For NbSn2S6 (P-3m1), the pressure is sought at which the lattice parameter c equals 16.6296 Å to within 0.0600 Å. The runs are done with rVV10 in VASP 6.6.1. Runs are available only at 0, 2, 4 and 6 GPa.

The search starts at 0 GPa, which gives 17.5473 Å. So far the value was too high. The next setting, 2 GPa, lies on the side indicated by the fact that pressure usually shortens the lattice parameters. Its result was 16.9921 Å. A linear estimate from the last two results puts the target near 3.3 GPa. The closest setting is 4 GPa, which gives 16.6413 Å. The target of 16.6296 Å is met within the tolerance, and the search is complete.

All runs are listed below in the order in which they were carried out.

```
pressure (GPa)    c (Å)
0               17.5473
2               16.9921
4               16.6413
```